Picking one of the crystals that contain aluminium by its bulk modulus

In this example we search among 10 crystals that contain aluminium. The goal is a bulk modulus of 169.41 GPa, within 5.00 GPa. We run PET-OMAD-S calculations in UPET 0.3.1, one candidate after another.

The next table shows one known value per candidate. It is the mean nearest-neighbour distance, taken from earlier calculations.

| candidate | mean nearest-neighbour distance (Å) |
|---|---|
| Zr4Al2CN (P-3m1) | 2.44 |
| Al2In3P4N (R3m) | 2.31 |
| AlGa2As3 (Cm) | 2.45 |
| Sc2Ta2AlGa3Si4 (C2) | 2.66 |
| Al2In4SbAs5 (Cm) | 2.54 |
| Al3GaO6 (Cm) | 1.80 |
| AlIn3Sb3P (Pmm2) | 2.67 |
| Al2GaIn3Sb6 (C2) | 2.71 |
| Al2Ga3InP6 (P1) | 2.37 |
| Sc5AlN6 (Cm) | 2.07 |

Here is a useful pattern from earlier results. Among crystals that contain aluminium, the bulk modulus is mostly lower when the mean nearest-neighbour distance is larger. This guides the search.

The first candidate is Al2In4SbAs5. Its bulk modulus comes out as 54.84 GPa. The target is higher than this. We move to a crystal with a smaller mean nearest-neighbour distance. That is Al3GaO6, at 1.80 Å. The result is 179.07 GPa. The result is above what we want. We turn to Sc5AlN6, which has a larger mean nearest-neighbour distance of 2.07 Å. Its calculation gives 166.27 GPa. This crystal fits. The search is over.